A search for a wanted minimum direct gap among crystals of two elements

We search 12 crystals of two elements for one with a minimum direct gap of 1.336 eV. A deviation of up to 0.100 eV is accepted. Each candidate is calculated in turn with LAK in VASP 6.6.1. All structures had already been relaxed with r2SCAN. This is a different method from the one used for the values.

The table below lists the mean atomic mass of each candidate. These values are already known.

```
candidate  structure  mean atomic mass (u)
Ta2O5           C2/c                    63
Ga2Te3          Imm2                   104
Sn3N4          Fd-3m                    59
NbO2          I4_1/a                    42
TiO2            Pbca                    27
BBr3          P6_3/m                    63
SiC             P3m1                    20
ZnO           P6_3mc                    41
BaO2          I4/mmm                    56
ZrSe2       I4_1/amd                    83
CdS         wurtzite                    72
SiO2          rutile                    20
```

Earlier results for crystals of two elements show a pattern. Those with a higher mean atomic mass mostly have a smaller minimum direct gap. This guides our choice among them. The first crystal tried is TiO2. The result is 2.820 eV. This result is too high. A crystal with a higher mean atomic mass is tried next. That is NbO2, with a mean atomic mass of 42 u. It gives 1.025 eV. By a straight line through the last two results, the target lies near a mean atomic mass of 39 u. We take ZnO, whose mean atomic mass of 41 u is closest among those left. It gives 1.415 eV. The value meets the target of 1.336 eV. The search ends with this crystal.